## Searching among crystals that contain barium for a chosen bulk modulus

We look for a crystal with a bulk modulus of 54.23 GPa, within 6.00 GPa, among 13 crystals that contain barium. Each candidate is calculated separately with MACE-MPA-0, using MACE 0.3.16.

The mean nearest-neighbour distance of each candidate is already known from earlier calculations and is listed in the table below.

\begin{tabular}{lr}
\hline
candidate & mean nearest-neighbour distance (Å) \\
\hline
Ba3Hf2SnO9 (P4/mmm) & 2.27 \\
Ba2TaAsO6 (Fm-3m) & 2.22 \\
BaSr3Sb2O (I4mm) & 2.93 \\
Ba2TiPbO6 (P4mm) & 2.17 \\
BaTa2PbO6 (P4/mmm) & 2.22 \\
BaSr2Ta3O9 (P4/mmm) & 2.20 \\
BaCa2Bi2 (Cmc2\_1) & 3.28 \\
BaZr2SnO6 (Cmcm) & 2.22 \\
Ba4BiSb (Cmcm) & 3.61 \\
Ba3ZrSn2O9 (P-3m1) & 2.27 \\
Ba3Sn2B6O16 (P-1) & 1.63 \\
BaSrAl7Ga (Cm) & 2.81 \\
BaSrTi2O6 (Fm-3m) & 2.16 \\
\hline
\end{tabular}

Previous work on crystals that contain barium indicates that a larger mean nearest-neighbour distance usually accompanies a lower bulk modulus. This relation helps decide which candidate to try next.

For BaTa2PbO6, the first candidate, the result is 170.83 GPa. The value is above the target. The next candidate therefore has a larger mean nearest-neighbour distance: BaCa2Bi2, at 3.28 Å, gives 28.05 GPa. A straight line through the last two results puts the target at a mean nearest-neighbour distance of about 3.09 Å. Of the candidates left, BaSr3Sb2O (2.93 Å) comes nearest, and it gave 38.30 GPa. Since the last result is too low, Ba3Hf2SnO9 is chosen next for its smaller mean nearest-neighbour distance of 2.27 Å. The calculation gives 149.37 GPa. A straight line through the last two results puts the target at a mean nearest-neighbour distance of about 2.84 Å. Of the crystals left, BaSrAl7Ga comes nearest (2.81 Å), and it gives 53.79 GPa. This crystal is therefore the one that was looked for, and the search ends here.